Our question is simple to state: what pressure brings the lattice parameter c of ZnSiAs2 (I-42d) to 10.8336 Å, to within 0.0040 Å? Calculations with PBEsol in the unnamed plane-wave code will tell us. Runs are available at 0, 0.5, 1, 1.5 and 2 GPa and at no other settings.

Starting at 0 GPa, the calculation returns 10.9143 Å. A value that is too high can be corrected with some basic physics: pressure usually shortens the lattice parameters. So we move to 1 GPa. This gives 10.8677 Å. From a linear estimate through the last two runs we get about 1.73 GPa, so we run at the nearest available setting, 1.5 GPa. It gives 10.8451 Å. The last step went the right way but not far enough, so we go further, to 2 GPa. This gives 10.8231 Å. None of the available settings gives a result within the tolerance. The target of 10.8336 Å falls between the results for 1.5 GPa and 2 GPa, which are neighbours. The closest is 2 GPa, with 10.8231 Å. Linear interpolation between the two results suggests the target would be met at about 1.76 GPa.

The table below lists every run described above, in the order in which it was made.

```
pressure (GPa),c (Å)
0,10.9143
1,10.8677
1.5,10.8451
2,10.8231
```